### Screening crystals of space group P31m for a target volume per atom

Using MACE 0.3.16 with MACE-MPA-0+D3(BJ), we screen 11 crystals of space group P31m one by one for a volume per atom of 6.398 Å³ within 0.700 Å³.

For guidance, the mean atomic mass of each candidate is listed:

| candidate | mean atomic mass (u) |
|---|---|
| B6Sb5N | 57.31 |
| GeSiC2 | 31.18 |
| Al2InSi3C3N3 | 27.59 |
| Si3Ge6SnPb2 | 87.76 |
| Al2GaIn9Te3Se9 | 93.78 |
| AlB5N6 | 13.76 |
| B6As5N | 37.79 |
| AlGa2In9Se12 | 89.48 |
| Ga6As5N | 67.25 |
| Al5InP6 | 36.30 |
| B6P5N | 19.48 |

Earlier results for crystals of space group P31m show that a higher mean atomic mass mostly goes with a larger volume per atom, which guides the choice.

For B6P5N, the first candidate, the volume per atom is 10.838 Å³.

This is too high, so a crystal with a lower mean atomic mass follows: AlB5N6 (13.76 u), giving 6.444 Å³.

This crystal meets the target of 6.398 Å³, ending the search after two runs.